## Using the strain along [110] under uniaxial stress to bring the transverse strain of TaMoC2 (P4/mmm) to a chosen value

The question was at which strain along [110] under uniaxial stress the transverse strain of TaMoC2 (P4/mmm) would reach -0.31 %, within 0.03 %, and we answered it with PET-MAD-S 1.6 calculations in UPET 0.3.1. Only the settings -2, -1, +1 and +2 % are admissible for the calculations.

We opened with a run at +1 %. It returned -0.15 %. At this point the value was too high. We knew that a crystal that is stretched in one direction usually shrinks across it, so we moved to +2 %, which gave -0.30 %. This was close enough to -0.31 %, so no further runs were needed.